Calculations with PBEsol in GPAW are used to find the thickness of a film with (11-20) faces at which the ionisation energy of AlGa2As3 (P3m1) equals 5.15 eV to within 0.01 eV. Calculations are restricted to the settings 4, 6, 8 and 10 Å.

The initial calculation is made at 10 Å and returns 5.09 eV. Setting 8 Å was chosen next. The first run, at the end of the available range, had given a value below the target, which leaves only settings on one side. The run with 8 Å gives 5.13 eV.

The last step went the right way but not far enough. The next run, at 6 Å, gives 5.15 eV. This is within tolerance of the target, and the search ends.